Finding a crystal with a set surface energy among films with (0001) faces

We searched 15 films with (0001) faces for one with a surface energy of 0.86 J/m² (within 0.09 J/m²). Candidates were calculated one after another with CHGNet 0.3.0 in the chgnet package. Earlier calculations had given the mean nearest-neighbour distance for every candidate, as shown in the following table.

| candidate | crystal structure | film | mean nearest-neighbour distance (Å) |
|---|---|---|---|
| Ni(0001) | hcp | 4.0 Å | 2.44 |
| Cu(0001) | hcp | 4.1 Å | 2.52 |
| SiO2(0001) | P3_221 | 11.0 Å | 1.60 |
| Fe3Co2(0001) | R-3m | 8.2 Å | 2.37 |
| NbGe2(0001) | P6_222 | 9.1 Å | 2.68 |
| Co3Ir(0001) | P6_3/mmc | 8.2 Å | 2.47 |
| WSn2(0001) | P6_222 | 5.0 Å | 2.70 |
| TaGe2(0001) | P6_222 | 13.6 Å | 2.67 |
| Al(0001) | P6_3/mmc | 6.9 Å | 2.84 |
| Sb(0001) | R-3m | 14.7 Å | 2.91 |
| Si3N4(0001) | P6_3/m | 4.4 Å | 1.68 |
| Cs(0001) | hcp | 4.4 Å | 5.52 |
| Fe2O3(0001) | R-3c | 8.8 Å | 1.94 |
| Y2O3(0001) | P-3m1 | 5.8 Å | 2.29 |
| Zn(0001) | hcp | 10.2 Å | 2.66 |

Earlier results had shown that, for films with (0001) faces, the mean nearest-neighbour distance and surface energy mostly move in opposite directions, a larger mean nearest-neighbour distance going with a lower surface energy. This informed the choice.

First calculated was Fe3Co2(0001), with a surface energy of 1.58 J/m². Too high. The next candidate, Sb(0001), had a larger mean nearest-neighbour distance of 2.91 Å and came out at 0.18 J/m². Following a straight line through the last two points, we aimed for a mean nearest-neighbour distance of about 2.65 Å. The nearest remaining crystal, Zn(0001) at 2.66 Å, gave 0.25 J/m². Too low. The next candidate, Ni(0001), had a smaller mean nearest-neighbour distance of 2.44 Å and came out at 1.82 J/m². This was too high, so a crystal with a larger mean nearest-neighbour distance came next: Cu(0001), whose mean nearest-neighbour distance is 2.52 Å. It gave 0.91 J/m². This was the crystal we were looking for, so the search ended after five runs.